The question for W7Mo (P-4m2) is at which strain along [110] under uniaxial stress its uniaxial stress reaches 6.2 GPa, within 0.6 GPa. We are answering it with r2SCAN calculations in VASP. Only -2, -1, +1 and +2 % are open to us as settings for the runs.

At +1 %, the starting point, the result is 3.1 GPa. So far the result is too low. Since more stretching needs more tensile stress, we moved to +2 % next, and that gave 5.9 GPa. That result falls inside the tolerance, which completes the search.